## Screening of crystals that contain aluminium for a target Young's modulus

Among 13 crystals that contain aluminium, a crystal with a Young's modulus of 365.5 GPa (tolerance 10.0 GPa) was sought. Each candidate was calculated in turn with r2SCAN in VASP. The table below records the formation energy of each candidate, as obtained in earlier calculations.

| candidate | structure | formation energy (eV/atom) |
|---|---|---|
| AlInO3 | R3c | -2.56 |
| Al10WMo | P312 | -0.23 |
| Al3GaO6 | R3 | -3.05 |
| Al2Co | antifluorite | -0.22 |
| AlIn3O4 | Amm2 | -1.84 |
| Al3AsP2 | P3m1 | -0.70 |
| AlGa2In3Sb6 | P31m | -0.21 |
| AlIn2AsP2 | P3m1 | -0.46 |
| Al3SbAs2 | Cmcm | -0.18 |
| AlSb | wurtzite | -0.25 |
| AlGa2SbP2 | P3m1 | -0.40 |
| Al2InSi3C3N3 | P31m | -0.74 |
| Al3CuAs2Se2 | P-4m2 | -0.69 |

Among crystals that contain aluminium, earlier data showed formation energy and Young's modulus mostly moving in opposite directions: a higher formation energy usually meant a lower Young's modulus. Candidates were picked accordingly. The search started with Al3CuAs2Se2, which gave 96.4 GPa. Too low. The next candidate, Al3GaO6, had a lower formation energy (-3.05 eV/atom) and gave 372.0 GPa. The result met the target of 365.5 GPa within the tolerance, so this was the crystal being sought.